**Setting the mean nearest-neighbour distance of Fe2SeS (P-6m2) by adjusting the pressure**

Target: a mean nearest-neighbour distance of 2.281 Å for Fe2SeS (P-6m2), within 0.001 Å. The pressure is varied in LDA runs with SIESTA. Settings are limited to 0, 2, 4 and 6 GPa.

The search starts at 0 GPa, which gives 2.296 Å. The value so far is too high. Since pressure usually brings the atoms closer together, the next run uses 4 GPa, which gives 2.281 Å. The result is within tolerance, which ends the search after two runs.